Biaxial strain in the (0001) plane and the volume per atom of ZnHgS2 (P3m1)

Target: a volume per atom of 21.820 Å³ within 0.040 Å³ for ZnHgS2 (P3m1). Variable: biaxial strain in the (0001) plane. Calculations: PET-OMAD-S+D3(BJ), UPET. Runs can be made only at -1.6, -0.8, 0, +0.8 and +1.6 %.

At 0 %, the first run gives 21.441 Å³.
The value is too low. Given that stretching a crystal usually gives it more volume, the appropriate next setting is +1.6 %. The run with +1.6 % gives 21.846 Å³.
The target is 21.820 Å³, and this result is within the tolerance. Total: two runs.